Using LDA in VASP 6.6.1, we calculate the elastic constant C44 of 10 crystals of space group R3m one at a time until one reaches 40 GPa, within 2 GPa. We already know the volume per atom of each candidate from previous calculations. The values are as follows.

| candidate | volume per atom (Å³) |
|---|---|
| AlBN2 | 8.009 |
| GaBP2 | 15.337 |
| Cd2Sn2Se3S | 23.120 |
| ScZnInO4 | 12.232 |
| GeS | 18.866 |
| RbKIBr | 38.401 |
| Al2In3AsP4 | 23.342 |
| KNbO3 | 12.759 |
| GeTe | 25.757 |
| Al2AsP | 21.286 |

Earlier results on crystals of space group R3m point to a trend: where the volume per atom is larger, the elastic constant C44 is mostly lower. This trend guides the choice.

We start with Al2In3AsP4, whose elastic constant C44 comes out at 31 GPa. Since the value lies below the target, we move to a smaller volume per atom and take Al2AsP, at 21.286 Å³. It yields 39 GPa. The result lies within the tolerance of the target, which makes this the crystal we seek.